This section records a search among 13 films with (11-20) faces for one with an ionisation energy of 6.10 eV, with a tolerance of 0.20 eV. Candidates are calculated one after another with WC using SIESTA.

For each candidate, the band gap is already known from previous calculations and is tabulated below.

| candidate | crystal structure | film | band gap (eV) |
|---|---|---|---|
| MgGeSb2(11-20) | P3m1 | 4.4 Å | 0.847 |
| LuF3(11-20) | P-3m1 | 7.7 Å | 6.612 |
| K4NaCl5(11-20) | R-3m | 8.8 Å | 4.763 |
| CaHgI2F2(11-20) | R-3m | 7.8 Å | 2.186 |
| Sn2SbCl(11-20) | R-3m | 4.5 Å | 0.203 |
| In2PN(11-20) | P3m1 | 7.8 Å | 0.736 |
| LaOF(11-20) | R-3m | 4.0 Å | 4.245 |
| ZnCdTeSe(11-20) | R3m | 4.4 Å | 2.332 |
| Bi(11-20) | R-3m | 6.9 Å | 0.281 |
| InBP2(11-20) | R3m | 3.7 Å | 1.253 |
| CsBiF6(11-20) | – | 8 Å, F at the surface | 2.602 |
| Ge4SnTe4S(11-20) | R3m | 8.4 Å | 0.732 |
| SiGe2Sn(11-20) | R3m | 6.2 Å, H-capped | 1.315 |

For films with (11-20) faces, previous results indicate that the band gap and the ionisation energy tend to rise together, a larger band gap mostly accompanying a higher ionisation energy. The next candidate is chosen with this in mind. For CsBiF6(11-20), the first candidate, the ionisation energy comes out at 9.30 eV. The result is above the target, which points to a crystal with a smaller band gap. Sn2SbCl(11-20), whose band gap is 0.203 eV, gives 4.31 eV. Joining the last two results by a straight line gives a band gap of about 1.064 eV for the target. InBP2(11-20), with 1.253 eV, is the closest of those remaining and gives 5.42 eV. A linear estimate from the last two results places the target at a band gap of about 1.896 eV. The nearest remaining candidate is CaHgI2F2(11-20), at 2.186 eV, which yields 6.04 eV. Being within the tolerance, this crystal satisfies the search, and no further candidates are examined.